### Finding a given maximum zone-centre phonon frequency without LO shift among crystals of space group Imma

Among 13 crystals of space group Imma, the aim is one with a maximum zone-centre phonon frequency without LO shift of 171.54 cm⁻¹, within 20.00 cm⁻¹. Candidates are calculated one after another with PET-OMat-S in UPET.

Earlier calculations already give the volume per atom of every candidate. They are listed below.

| candidate | volume per atom (Å³) |
|---|---|
| SrTiMnSe4 | 26.4 |
| NaMnFeO4 | 11.6 |
| CeCoRu | 16.4 |
| AlGaS3 | 18.5 |
| ZnCoNiO4 | 10.1 |
| LiNbFeO4 | 12.1 |
| Li2NiP2O7 | 12.8 |
| YZnPb | 24.5 |
| FePtB2 | 9.5 |
| HfVW | 17.3 |
| AlCoCu | 12.6 |
| AlGaTe3 | 29.2 |
| LaMnCo | 17.5 |

Earlier results for crystals of space group Imma point to a rule that holds for most of them: a larger volume per atom goes with a lower maximum zone-centre phonon frequency without LO shift. The candidates were picked on that basis. I started with HfVW. Its maximum zone-centre phonon frequency without LO shift comes out as 317.48 cm⁻¹. Since the value is too high, the next choice is AlGaS3, whose volume per atom is larger at 18.5 Å³. The result is 434.91 cm⁻¹. Against the rule of thumb, AlGaS3 moved the value away from the target. The volume per atom evidently does not decide alone. I continued from there. Since the value is too high, the next choice is YZnPb, whose volume per atom is larger at 24.5 Å³. The result is 184.52 cm⁻¹. This is the crystal in question. The search is finished after three runs.